The aim was to find which of 10 crystals of space group Imm2 had a maximum zone-centre phonon frequency without LO shift of 212 cm⁻¹, within 10 cm⁻¹. The maximum zone-centre phonon frequency without LO shift was calculated for one candidate at a time with SevenNet-0 in SevenNet 0.13.0. For reference, the candidates' bulk moduli from earlier calculations were as follows.

\begin{tabular}{lr}
\hline
candidate & bulk modulus (GPa) \\
\hline
TaNb5N6 & 321.9 \\
VW3Si7Ge & 200.0 \\
Al3AsP2 & 85.5 \\
GaIn4As5 & 43.4 \\
AlGaTlSb3 & 43.4 \\
ZrHfSiGeO8 & 219.3 \\
ZrHfCr2W2 & 198.0 \\
FeCoNi & 123.3 \\
Ga5As4P & 62.4 \\
Al2B3Sb5 & 78.0 \\
\hline
\end{tabular}

Earlier results for crystals of space group Imm2 showed that those with a higher bulk modulus mostly had a higher maximum zone-centre phonon frequency without LO shift. This trend guided the choice of candidates.

The first candidate was Al3AsP2, with a calculated maximum zone-centre phonon frequency without LO shift of 401 cm⁻¹. Above target, so the search moved to a lower bulk modulus: GaIn4As5 (43.4 GPa) gave 215 cm⁻¹. Target met by GaIn4As5: 215 cm⁻¹, after two runs.